## Searching films with (11-20) faces for a chosen ionisation energy

Here are 9 films with (11-20) faces. We want one whose ionisation energy comes to 4.714 eV, within 0.060 eV. Candidates are calculated one after another with r2SCAN in VASP. Previous work has computed the band gap for each candidate. The table collects these values.

| candidate | crystal structure | film | band gap (eV) |
|---|---|---|---|
| MgCdS2(11-20) | R3m | 6.1 Å | 2.8 |
| CsCrS2(11-20) | R-3m | 7.3 Å | 0.5 |
| ZnCdSe2(11-20) | P3m1 | 6.2 Å | 2.4 |
| In5Sb2AsP2(11-20) | R3m | 4.4 Å | 1.7 |
| GaInSbP(11-20) | P3m1 | 4.2 Å | 1.6 |
| InGaZnO4(11-20) | R3m | 8.3 Å | 1.8 |
| Cd2SeS(11-20) | P3m1 | 4.2 Å | 2.7 |
| MgGeN2(11-20) | R3m | 4.8 Å | 1.0 |
| Mg3Bi2(11-20) | P-3m1 | 4.7 Å | 1.3 |

For films with (11-20) faces, the band gap and the ionisation energy tend to rise together. Earlier results show that a larger band gap mostly means a higher ionisation energy. The search follows that hint.

The search opens with GaInSbP(11-20). Its ionisation energy is 5.442 eV.

The result is too high. The next pick is Mg3Bi2(11-20), with a smaller band gap of 1.3 eV. It returns 4.700 eV.

That makes this crystal the answer. It took two runs to find it.